We look among 10 crystals that contain oxygen for one with a band gap of 5.53 eV, within 0.10 eV. Each candidate is calculated separately with HSE06 in the unnamed plane-wave code. Each crystal structure was first relaxed with r2SCAN, and the calculations started from these geometries.

The mean atomic mass is already known for every candidate and is listed below.

\begin{tabular}{lr}
\hline
candidate & mean atomic mass (u) \\
\hline
Zn2AlAgS2O2 (Fmm2) & 45 \\
LaNbO4 (C2/m) & 49 \\
Mg2SiGeO6 (C2/m) & 25 \\
LaAlO3 (R-3c) & 43 \\
VGa3O7 (R3m) & 34 \\
Ba2TiSnO6 (Fm-3m) & 54 \\
GaIn3Cd2O8 (R-3m) & 55 \\
LaScAl2O6 (R32) & 33 \\
KNbO3 (P4mm) & 36 \\
ZrO2 (P4\_2/nmc) & 41 \\
\hline
\end{tabular}

In earlier work on crystals that contain oxygen, crystals with a higher mean atomic mass mostly had a smaller band gap. We rely on this trend, within crystals that contain oxygen, to pick the next candidate.

The first calculation, for KNbO3, gives 2.90 eV. As the value falls short of the target, the next candidate is chosen with a lower mean atomic mass. This is Mg2SiGeO6 (25 u), which yields 5.64 eV. The value exceeds the target, so LaScAl2O6, with a higher mean atomic mass of 33 u, comes next and gives 5.53 eV. We have found the crystal we were looking for, after three runs.